# Finding the pressure that gives Zr3Hf2O10 (R-3m) a chosen minimum direct gap

Using PBE in SIESTA 5.4.2, we look for the pressure that brings the minimum direct gap of Zr3Hf2O10 (R-3m) to 3.617 eV, within 0.005 eV. You may choose only among 0, 2, 4, 6 and 8 GPa, since no other settings can be run.

At 6 GPa, the first run gives a value of 3.669 eV.

We are above the target, but one run cannot tell us the direction. A second run at 2 GPa gives 3.617 eV. Since this is close enough to 3.617 eV, the search is complete.